This search aims to identify, among 12 crystals with the Heusler structure, one whose linear thermal expansion coefficient at 300 K equals 7.4 ×10⁻⁶/K within 0.3 ×10⁻⁶/K. The linear thermal expansion coefficient at 300 K of each candidate is computed individually with PBEsol in VASP 6.6.1. The following table gives, for each candidate, the shear modulus taken from earlier calculations.

<table>
<tr><th>candidate</th><th>shear modulus (GPa)</th></tr>
<tr><td>LuPd2Sn</td><td>32</td></tr>
<tr><td>Y2ZnHg</td><td>31</td></tr>
<tr><td>TaInNi2</td><td>61</td></tr>
<tr><td>ZrCdAg2</td><td>37</td></tr>
<tr><td>YCu2Sn</td><td>39</td></tr>
<tr><td>TiInCu2</td><td>52</td></tr>
<tr><td>Sc2NiPd</td><td>45</td></tr>
<tr><td>LuTiRu2</td><td>76</td></tr>
<tr><td>LiCu2Ge</td><td>46</td></tr>
<tr><td>LuInCu2</td><td>46</td></tr>
<tr><td>YInAg2</td><td>29</td></tr>
<tr><td>NbGaFe2</td><td>123</td></tr>
</table>

The choice of the next candidate is guided by earlier results for crystals with the Heusler structure, in which a higher shear modulus is mostly accompanied by a smaller linear thermal expansion coefficient at 300 K. The first crystal taken up is TiInCu2, and its linear thermal expansion coefficient at 300 K is found to be 13.1 ×10⁻⁶/K. To bring the result down, a candidate with a higher shear modulus is needed. The next calculation is for LuTiRu2, with a shear modulus of 76 GPa, and gives 8.4 ×10⁻⁶/K. This is above the target, so a crystal with a higher shear modulus is taken next. The choice is NbGaFe2, whose shear modulus is 123 GPa, and it gives 7.3 ×10⁻⁶/K. This crystal is therefore the one sought, and the search ends here.